To find the share of Pt replaced by Pd that brings the density of PtSi (Pnma) to 11.38 g/cm³ (within 0.20 g/cm³), I ran a series of HISS calculations with the unnamed code. The choice is limited to 0, 25, 50, 75 and 100 %, so any answer has to be one of those.

Starting at 100 %, the run gives 7.72 g/cm³. Since the opening run sat at an extreme of the available settings and fell short, there is only one direction left to go. The next choice is therefore 50 %, which gives 10.16 g/cm³. Drawing a straight line through the last two points puts the target near 25 %. The closest setting I can use is 25 %, and it gives 11.36 g/cm³. That is within the tolerance, so the search stops here.

Below is a summary of every calculation mentioned above, listed in the order it was done.

| share replaced (%) | density (g/cm³) |
|---|---|
| 100 | 7.72 |
| 50 | 10.16 |
| 25 | 11.36 |